Finding a crystal with a chosen ionisation energy among films with (11-20) faces

Calculations with HSE06@PBE in GPAW, one candidate at a time, are used to find which of 12 films with (11-20) faces has an ionisation energy of 5.43 eV, within 0.10 eV. The crystal structures used here had been relaxed beforehand with r2SCAN.

Before the search, we gather the band gap of each candidate from earlier calculations into a table.

<table>
<tr><th>candidate</th><th>crystal structure</th><th>film</th><th>band gap (eV)</th></tr>
<tr><td>KYS2(11-20)</td><td>R-3m</td><td>4.1 Å</td><td>4.091</td></tr>
<tr><td>GeTe(11-20)</td><td>R3m</td><td>8.4 Å</td><td>1.049</td></tr>
<tr><td>AlGaSbAs(11-20)</td><td>P3m1</td><td>6.3 Å</td><td>1.018</td></tr>
<tr><td>AlInO3(11-20)</td><td>R3c</td><td>10.3 Å</td><td>3.379</td></tr>
<tr><td>Si3Ge(11-20)</td><td>R3m</td><td>11.6 Å, H-capped</td><td>1.553</td></tr>
<tr><td>Zn2BeSeS2(11-20)</td><td>P3m1</td><td>3.7 Å</td><td>4.300</td></tr>
<tr><td>GaInO3(11-20)</td><td>R3c</td><td>5.3 Å</td><td>2.760</td></tr>
<tr><td>MgCdS2(11-20)</td><td>R-3m</td><td>3.8 Å</td><td>2.494</td></tr>
<tr><td>SiSn(11-20)</td><td>wurtzite</td><td>4.2 Å, H-capped</td><td>3.337</td></tr>
<tr><td>AlGaInAs3(11-20)</td><td>P3m1</td><td>8.2 Å</td><td>1.783</td></tr>
<tr><td>ZnS(11-20)</td><td>wurtzite</td><td>7.7 Å</td><td>3.869</td></tr>
<tr><td>Li2HCl(11-20)</td><td>R-3m</td><td>11.6 Å</td><td>4.610</td></tr>
</table>

Earlier calculations on films with (11-20) faces show that the ionisation energy mostly increases with the band gap. This rule, which we apply only to films with (11-20) faces, guides the choice. Starting with MgCdS2(11-20), we find an ionisation energy of 6.28 eV. We are above the target, so we move to AlGaInAs3(11-20), with a smaller band gap of 1.783 eV. Its result is 5.47 eV. This is the crystal we were looking for, so the search ends after two runs.